# Selection of a crystal by formation energy from crystals of space group P6mm

The aim is to find, among 9 crystals of space group P6mm, one with a formation energy of -2.196 eV/atom, within 0.070 eV/atom. Candidates are calculated one after the other with PBEsol in VASP 6.6.1.

The table lists the mean nearest-neighbour distance of every candidate, taken from earlier calculations.

| candidate | mean nearest-neighbour distance (Å) |
|---|---|
| TlW6O18 | 1.951 |
| Ni2HgSn | 2.590 |
| NbCo6Si3Ge3 | 2.359 |
| TiCo6SiGe5 | 2.407 |
| HfCo6SiGe5 | 2.413 |
| VCo6Si3Ge3 | 2.354 |
| TiCo6Si3Ge3 | 2.357 |
| BaW6O18 | 1.943 |
| ZrCo6SiGe5 | 2.414 |

Previous results on crystals of space group P6mm indicate that the formation energy is mostly higher when the mean nearest-neighbour distance is larger. This trend directs the search.

The calculation for TiCo6Si3Ge3 comes first and yields -0.510 eV/atom. The value is too high. The candidate BaW6O18 has a smaller mean nearest-neighbour distance, 1.943 Å, and its result is -2.341 eV/atom. A straight line through the two latest results gives a mean nearest-neighbour distance of about 1.976 Å. TlW6O18 comes nearest with 1.951 Å, and its result is -2.164 eV/atom. This crystal is the one sought, and the search stops after three runs.